My aim was a crystal with a mean nearest-neighbour distance of 2.493 Å, within 0.020 Å, chosen from 10 crystals of space group I4/mmm. I calculated each candidate's mean nearest-neighbour distance in turn with PBEsol in the unnamed plane-wave code. The mean atomic mass is already known for all candidates, as listed here:

```
candidate	mean atomic mass (u)
V3Cu2	56
InNi2Cu	74
Ba2MoO4	62
CaPd2P2	63
NbPd3	103
ScCu2	57
Sr3Zr2O7	46
Nb2VCN2	46
Y2CuO4	44
RbO2	39
```

To pick the next candidate, I leaned on a pattern seen in earlier results for crystals of space group I4/mmm: where the mean atomic mass is higher, the mean nearest-neighbour distance is mostly larger as well.

1. I began with ScCu2 and got 2.641 Å.
2. The value is too high, so the next candidate has a lower mean atomic mass: Sr3Zr2O7, at 46 u, giving 2.188 Å.
3. Fitting a straight line to the last two results suggests a mean atomic mass of about 53 u. The nearest remaining candidate, V3Cu2 with 56 u, gives 2.502 Å.

This is the crystal I was looking for, and the search ends after three runs.